We searched 9 films with (001) faces for one with an electron affinity of 3.06 eV, within 0.10 eV, calculating the electron affinity of each candidate in turn with PBEsol in GPAW 26.7.0. For each candidate, the band gap was available from previous calculations. These values are listed here.

<table>
<tr><th>candidate</th><th>crystal structure</th><th>film</th><th>band gap (eV)</th></tr>
<tr><td>LiBr(001)</td><td>rock salt</td><td>8.3 Å</td><td>4.88</td></tr>
<tr><td>ZrTiO4(001)</td><td>P2/c</td><td>12.7 Å</td><td>2.24</td></tr>
<tr><td>RbHgSe(001)</td><td>–</td><td>7 Å, Rb at the surface</td><td>0.98</td></tr>
<tr><td>Ca3Mo3Se4O8(001)</td><td>–</td><td>8 Å, Se at the surface</td><td>0.93</td></tr>
<tr><td>PbSO3(001)</td><td>Pnma</td><td>13.5 Å</td><td>3.44</td></tr>
<tr><td>Rb2CaH3F(001)</td><td>–</td><td>15 Å, F at the surface</td><td>2.96</td></tr>
<tr><td>Si(001)</td><td>Cmcm</td><td>19.0 Å, H-capped</td><td>0.54</td></tr>
<tr><td>Ge2SnO6(001)</td><td>C2/c</td><td>8.0 Å</td><td>1.06</td></tr>
<tr><td>CaS(001)</td><td>rock salt</td><td>8.5 Å</td><td>2.39</td></tr>
</table>

Previous results for films with (001) faces pointed to a smaller electron affinity in those with a larger band gap, and this served as the guide for the search. The calculation for the first candidate, Ca3Mo3Se4O8(001), gave 4.82 eV. With the result too high, we chose CaS(001), whose band gap of 2.39 eV was larger. Its calculation gave 2.45 eV. A straight line through the last two results put the target at a band gap of about 2.01 eV. Of the candidates left, ZrTiO4(001) came nearest, at 2.24 eV, and it gave 3.89 eV. The search was closed after three runs without a result. Judging by the computed values and the rule used to choose candidates, the wanted band gap lay between 2.24 eV and 2.39 eV. None of the untried candidates had a band gap in that interval. CaS(001)'s value of 2.45 eV was the closest one reached.